We look for a crystal among 14 crystals that contain phosphorus whose density is 3.38 g/cm³, to within 0.10 g/cm³. Each candidate is calculated in turn with r2SCAN, using the unnamed code.

For all candidates, the mean atomic mass is known in advance. The values are as follows.

```json
[
  {"candidate": "In5Sb3P2", "structure": "R3m", "mean atomic mass (u)": 100.1},
  {"candidate": "Al2GaSb2P", "structure": "I-4m2", "mean atomic mass (u)": 66.4},
  {"candidate": "Cs2AsPH4O8", "structure": "Pm", "mean atomic mass (u)": 31.5},
  {"candidate": "Si3P4", "structure": "Fd-3m", "mean atomic mass (u)": 29.7},
  {"candidate": "Ga3As2P", "structure": "I-4m2", "mean atomic mass (u)": 65.0},
  {"candidate": "Al5GaAs3P3", "structure": "P3m1", "mean atomic mass (u)": 43.5},
  {"candidate": "Ga4PN3", "structure": "P-43m", "mean atomic mass (u)": 44.0},
  {"candidate": "Ga2In3P5", "structure": "Imm2", "mean atomic mass (u)": 63.9},
  {"candidate": "Al3Ga3As4P2", "structure": "P1", "mean atomic mass (u)": 54.3},
  {"candidate": "In6Sb3As2P", "structure": "P31m", "mean atomic mass (u)": 102.9},
  {"candidate": "AlGaP2S8", "structure": "C2", "mean atomic mass (u)": 34.6},
  {"candidate": "In7As6P", "structure": "R3", "mean atomic mass (u)": 91.7},
  {"candidate": "Ga6Sb2AsP3", "structure": "C2", "mean atomic mass (u)": 69.1},
  {"candidate": "GaP", "structure": "rock salt", "mean atomic mass (u)": 50.3}
]
```

Since earlier results for crystals that contain phosphorus show that a higher mean atomic mass mostly goes with a higher density, the mean atomic mass serves as a guide in this search.

The search begins with In5Sb3P2. Its calculated density is 5.31 g/cm³. This is too high, so a crystal with a lower mean atomic mass is next: Al3Ga3As4P2, whose mean atomic mass is 54.3 u. It gives 4.10 g/cm³. To bring the value down, we go to a lower mean atomic mass. The candidate AlGaP2S8, at 34.6 u, gives 2.53 g/cm³. From a linear estimate through the last two results, the target lies near a mean atomic mass of 45.3 u. The closest remaining candidate is Ga4PN3, at 44.0 u, which gives 5.47 g/cm³. The result lies above the target. We therefore move to a lower mean atomic mass and calculate Al5GaAs3P3 (43.5 u), which yields 3.34 g/cm³. It matches the target of 3.38 g/cm³ within the tolerance, and the search stops after five runs.